At which biaxial strain in its plane does the work function of ZrSnSe4 (single layer) reach 5.938 eV, within 0.010 eV? Calculations with PBEsol in VASP 6.6.1 answer this. Only the values -1.6, -0.8, 0, +0.8 and +1.6 % can be sampled in the calculations.

The search begins at +0.8 %, which gives 5.892 eV. This is too low. One run does not show which way to go, so a second run is made at 0 %. It gives 5.841 eV. The last two runs, joined by a straight line, point to about +1.52 %. At +1.6 %, the nearest available setting, the result is 5.939 eV. This value is close enough to the target. The search is complete after three runs.